**Finding the strain along [001] under uniaxial stress that gives Pb2P2S7 (C2) a target effective hole mass**

The aim of this search is to find the strain along [001] under uniaxial stress at which the effective hole mass of Pb2P2S7 (C2) reaches 1.480 mₑ, within 0.020 mₑ. Each run is an mBJ calculation in VASP 6.6.1. The calculations start from structures that were relaxed earlier with PBEsol. The set of settings for which runs can be carried out is fixed to -1, -0.5, 0, +0.5 and +1 %.

Starting at 0 %, the calculation returns 1.359 mₑ. The result lies below the target. With only one run, the direction is not yet known, so the next run is placed at +1 %. It gives 1.533 mₑ.

A linear estimate from the last two results places the target near +0.70 %. The next run is therefore at +0.5 %, the closest setting available, and it gives 1.440 mₑ. No available setting meets the tolerance. The neighbouring settings +0.5 % and +1 % give results on either side of 1.480 mₑ, and of the two, +0.5 % comes closest with 1.440 mₑ. Interpolating linearly between them places the target near +0.72 %.